Exercise: the share of S replaced by Se that gives CaS (rock salt) a chosen density

Problem: for CaS (rock salt), which share of S replaced by Se brings the density to 3.9 g/cm³ within 0.1 g/cm³? Each trial is a PBEsol calculation in Quantum ESPRESSO. Only the settings 0, 25, 50, 75 and 100 % can be used for runs.

The first run, at 75 %, gives 3.6 g/cm³. The value is below the target, but one point gives no direction. A second run at 100 % gives 3.9 g/cm³. Close enough to 3.9 g/cm³, within the tolerance. Done.